At which strain along [100] under uniaxial stress does the volume per atom of Ba2TiNbO6 (P4/mmm) come to 13.295 Å³, within 0.010 Å³? Calculations with vdW-DF-cx, run in SIESTA, are used to answer this. The available settings are limited to -2, -1, 0, +1 and +2 %.

At 0 %, the first result is 13.230 Å³. The value so far is too low. Since stretching a crystal usually gives it more volume, +2 % was run next. It gave 13.375 Å³. A straight line through the two latest results meets the target at about +0.9 %. The setting +1 % is taken as nearest and gives 13.302 Å³. This is close enough to the target. The search was completed in three runs.

All runs described above are listed below in the order in which they were made.

| strain (%) | volume per atom (Å³) |
|---|---|
| 0 | 13.230 |
| 2 | 13.375 |
| 1 | 13.302 |